Tuning the effective electron mass of ZnH6C2 (P2_1/c) through the pressure

It is to be determined at which pressure an effective electron mass of 1.38 mₑ ± 0.05 mₑ is obtained for ZnH6C2 (P2_1/c). r2SCAN+D3(BJ) calculations are run in the unnamed plane-wave code for this. Runs may be carried out at 0, 0.5, 1 and 2 GPa, and at no other settings.

At 0 GPa, a value of 0.72 mₑ is found in the first run. Too low a value was returned by the first run, made at an extreme setting. This left settings on a single side, of which 0.5 GPa was taken next. It gave 0.90 mₑ. The linear estimate from the last two runs is about 1.83 GPa. At 2 GPa, the closest setting available, 1.74 mₑ is obtained. The last two runs are joined by a straight line, which meets the target at about 1.36 GPa. The nearest setting, 1 GPa, gives 1.41 mₑ. With this, the target of 1.38 mₑ is met within the tolerance, and the search is ended.